For W3MoSe2S6 (Cm), the volume per atom should reach 17.960 Å³, within 0.020 Å³. The task is to find the strain along [001] under uniaxial stress at which this happens. Each run is a PBE+D3(BJ) calculation in VASP 6.6.1. The calculations can only be done at -1.6, -0.8, 0, +0.8 and +1.6 %.

At +1.6 %, the first run gives 18.147 Å³. So far the result is too high. Since stretching a crystal usually gives it more volume, the next setting should be +0.8 %. The run with +0.8 % gives 18.051 Å³. A linear estimate from the last two runs puts the target near +0.04 %. The closest setting I can use is 0 %. The result there is 17.956 Å³. The result matches 17.960 Å³ within the tolerance. So the search stops after three runs.